We look for the strain along a shortest lattice vector under uniaxial stress at which AgBiCl4 (single layer) has an electron affinity of 4.879 eV, within 0.010 eV, and run PBEsol calculations in VASP to find it. The workflow accepts only 0, +1, +2 and +4 % as settings, so the answer has to come from this list.

We start at +1 % and get 4.654 eV. The value is too low. With only one run we cannot tell the direction, so a second run at +2 % follows and gives 4.729 eV. From the last two runs, a linear estimate gives about +4.0 %. The nearest setting we can use is +4 %, and it gives 4.875 eV. This lies within the tolerance, so the search stops here after three runs.